Finding the strain along [0001] under uniaxial stress at which InAlN2 (R-3m) has the wanted mean nearest-neighbour distance

Using PET-OMat-S in UPET 0.3.1, we search for the strain along [0001] under uniaxial stress that brings the mean nearest-neighbour distance of InAlN2 (R-3m) to 2.166 Å, accepting any result within 0.001 Å. The available settings are 0, +0.75, +1.5 and +2.25 %, and any answer must come from this list.

At 0 %, the starting point, the result is 2.155 Å. Our current value was too low. Physics helps here: stretching a crystal usually moves its atoms apart. That fixes the side of the next setting, +1.5 %, and the run there gave 2.163 Å. The last two runs define a straight line that crosses the target at about +2.06 %. At +2.25 %, the closest setting we can use, the result is 2.166 Å. This is within the tolerance. The search ends at +2.25 %, with 2.166 Å, after three runs in total.